Runs with r2SCAN in GPAW are used to find the biaxial strain in the (0001) plane at which AlBiO3 (R3m) reaches a mean nearest-neighbour distance of 1.9253 Å. A deviation of up to 0.0010 Å is accepted. Runs are possible only at -2.4, -1.2, 0, +1.2 and +2.4 %.

A run at 0 % comes first. It gives 1.9374 Å. So far the result is too high. Since stretching a crystal usually moves its atoms apart, the next run uses -2.4 %. The result is 1.9259 Å. The tolerance is met, so the search ends. It took two runs in total.